This search concerns DyTaO4 (P2/c). We want the strain along [010] under uniaxial stress at which its volume per atom is 12.08 Å³, within 0.01 Å³. All runs use PBEsol in VASP. You can run the calculation at -3, -2, -1 and 0 %, but at no other setting.

The search starts at -3 %, with a result of 12.02 Å³. With -1 % we get 12.14 Å³. We chose this setting because the last value was too low and stretching a crystal usually gives it more volume. A linear estimate from the last two runs gives about -2.0 %. The nearest setting available is -2 %. There we get 12.08 Å³. This lies within the tolerance. The search took three runs.